Which share of Te replaced by S gives AlSiTe (R-3m) a maximum zone-centre vibration frequency of 493 cm⁻¹, within 2 cm⁻¹? Runs with r2SCAN+rVV10 in the unnamed code settle it. The available settings are 0, 25, 50, 75 and 100 %, and no others.

At 50 %, the first result is 500 cm⁻¹. The value is too high, and with only one run the direction is open, so a second run is made at 75 %. Result: 511 cm⁻¹.

The linear estimate from the last two runs is about 34 %, so the next run is at 25 %, the closest available setting: 492 cm⁻¹. The result is close enough to 493 cm⁻¹, and the search ends here.